Search over pressure for a wanted Fermi velocity in LiMg (CsCl type)

Goal: the pressure at which LiMg (CsCl type) has a Fermi velocity of 9.326 ×10⁵ m/s, within 0.007 ×10⁵ m/s. Calculations with PBE in Quantum ESPRESSO. Runs are possible only at 0, 1.5, 3 and 6 GPa.

At 0 GPa the result is 9.189 ×10⁵ m/s. Since the first run already sat at an end of the range and came out too low, the search can only move the other way. 1.5 GPa gives 9.237 ×10⁵ m/s.

A straight line through the last two results points to about 4.3 GPa. 3 GPa is the nearest setting and gives 9.273 ×10⁵ m/s. By a linear estimate the target lies at about 5.2 GPa. Next run at 6 GPa, the nearest setting: 9.325 ×10⁵ m/s. This meets the target: 6 GPa, with 9.325 ×10⁵ m/s, after four runs.